Screening films with (11-20) faces for a given electron affinity

The task is to find, among 15 films with (11-20) faces, a crystal with an electron affinity of 4.103 eV, within 0.100 eV. We calculate the electron affinity for one candidate after another, with PBEsol in GPAW.

From earlier calculations, the band gap of each candidate is already known. The values are listed below.

| candidate | crystal structure | film | band gap (eV) |
|---|---|---|---|
| CsKBr2(11-20) | – | 7 Å, Cs at the surface | 3.88 |
| GeTe(11-20) | R3m | 4.2 Å | 0.37 |
| ScAlIn2As4(11-20) | P3m1 | 8.4 Å | 1.21 |
| Na2Li2TeSe(11-20) | R3m | 7.1 Å | 2.22 |
| AlInSe3(11-20) | R3c | 6.6 Å | 0.74 |
| Ga3SbAs2(11-20) | P3m1 | 4.1 Å | 1.30 |
| Si(11-20) | P6_3/mmc | 7.6 Å, H-capped | 1.59 |
| InAuSe2(11-20) | R3m | 4.3 Å | 1.78 |
| ZnSiN2(11-20) | P3m1 | 9.1 Å | 1.12 |
| Na4H2ClF(11-20) | – | 7 Å, F at the surface | 2.92 |
| CdSiTeC(11-20) | P3m1 | 3.9 Å | 1.43 |
| AgInTe2(11-20) | P3m1 | 4.6 Å | 1.66 |
| Al2AsP(11-20) | R3m | 17.8 Å | 0.90 |
| AlIn2AsP2(11-20) | P3m1 | 4.1 Å | 1.80 |
| MgTe(11-20) | wurtzite | 16.0 Å | 2.56 |

For films with (11-20) faces, earlier results suggest a simple trend: the band gap and the electron affinity tend to move in opposite directions, so a larger band gap mostly means a smaller electron affinity. We let this trend guide the search.

Our starting candidate is CdSiTeC(11-20). Its electron affinity turns out to be 3.838 eV.

We are below the target, and a crystal with a smaller band gap comes next: ScAlIn2As4(11-20), at 1.21 eV. Its result is 3.993 eV.

From a linear estimate based on the last two runs, the target should lie at a band gap near 1.05 eV. The closest candidate left is ZnSiN2(11-20), with 1.12 eV. Its result is 4.073 eV.

This is close enough to the target, so we have found the crystal in question.